**Finding a crystal with a chosen effective electron mass among crystals that contain bismuth**

Our goal is a crystal with an effective electron mass of 0.15 mₑ, within 0.02 mₑ, chosen from 11 crystals that contain bismuth. The calculations use r2SCAN+D3(BJ) in VASP 6.6.1, and we run them for one candidate at a time.

For each candidate, the band gap is already known from earlier calculations. The table that follows lists them.

| candidate | band gap (eV) |
|---|---|
| Bi4S4I3Cl (Pm) | 1.976 |
| Bi4As2Se3 (P-3m1) | 0.511 |
| CuBiSCl2 (Cmcm) | 0.803 |
| Bi3SbTe6 (Cm) | 0.573 |
| BiSbSe2S (P2/m) | 0.322 |
| BiSb3S6 (Cm) | 1.298 |
| TaBiC2 (P6_3mc) | 0.978 |
| Bi6Te7Se2 (C2/m) | 0.751 |
| BiCl (C2/m) | 0.728 |
| BiBr3 (P2_1/c) | 3.076 |
| BiSeCl (Pnma) | 1.971 |

When we choose among the candidates, a pattern from earlier results helps. In crystals that contain bismuth, those with a larger band gap mostly also have a larger effective electron mass. Our first choice is Bi3SbTe6, and the calculation gives 0.12 mₑ. Too low, so next comes Bi6Te7Se2 with a larger band gap of 0.751 eV, giving 0.14 mₑ. This falls within the tolerance, so the search is complete after two runs, and this crystal is our answer.